The target is an electron affinity of 3.33 eV, within 0.03 eV. There are 13 films that contain tellurium to choose from. Candidates are calculated one by one, using r2SCAN in GPAW. The table below shows the band gap for each candidate. These values come from earlier calculations.

| candidate | crystal structure | film | band gap (eV) |
|---|---|---|---|
| Ge6TeSe5(010) | Cm | 17.8 Å | 0.77 |
| Cd2TeSe(100) | P4/nmm | 4.2 Å | 0.97 |
| GeTe(11-20) | R3m | 10.4 Å | 0.78 |
| MgPbTeSe(11-20) | R3m | 6.4 Å | 0.98 |
| InBiTe2(11-20) | R-3m | 4.5 Å | 0.74 |
| ZnTe(110) | zinc blende | 17.1 Å | 2.06 |
| ZnBeHgTe3(010) | Cm | 4.3 Å | 2.22 |
| Ge2BiSbTe5(010) | Cm | 12.1 Å | 0.74 |
| MgCdHgTe3(010) | Imm2 | 4.6 Å | 2.00 |
| HgTe(10-10) | wurtzite | 8.0 Å | 1.01 |
| GeSnTeSe(11-20) | R3m | 4.2 Å | 1.09 |
| MgTe2(110) | Pa-3 | 7.4 Å | 1.16 |
| YTeCl(11-20) | P6_3mc | 8.5 Å | 2.15 |

Earlier results cover films that contain tellurium. In them, the electron affinity is mostly smaller where the band gap is larger. This helps decide which candidate to try.

The first calculation is for GeSnTeSe(11-20). It gives an electron affinity of 3.85 eV.

This lies above the target. A larger band gap should help. YTeCl(11-20) is taken next, with a band gap of 2.15 eV. The result is 3.41 eV.

That is too high. So the next crystal should have a larger band gap. The choice is ZnBeHgTe3(010), with a band gap of 2.22 eV. It gives 3.35 eV.

This is the crystal we were looking for.